We look for the pressure that brings the density of SiO2 (Pa-3) to 4.534 g/cm³, with a tolerance of 0.004 g/cm³, using PBEsol calculations in VASP 6.6.1. The runs are restricted to 0, 1.5, 3 and 6 GPa, and no other settings can be used.

We start at 6 GPa, which gives 4.594 g/cm³.

Our value is too high. It is known that pressure raises the density, so the search continues with 1.5 GPa. This gives 4.534 g/cm³.

This result is close enough to the target, so no further runs are needed.